# Search over thickness of a film with (110) faces for a target density of states near the Fermi level of Fe2Ni (I4/mmm)

At which thickness of a film with (110) faces does the density of states near the Fermi level of Fe2Ni (I4/mmm) reach 1.095 states/eV per atom, within 0.006 states/eV per atom? PBE calculations in SIESTA are used to find out. The accessible settings are limited to 3.5, 5.3, 7 and 8.8 Å.

The search begins at 5.3 Å, with a result of 1.131 states/eV per atom. This is too high, and one run does not show which way to go. A second run at 7 Å gives 1.093 states/eV per atom. The run at 7 Å gives 1.093 states/eV per atom, which is close enough to 1.095 states/eV per atom. In total, two runs were needed.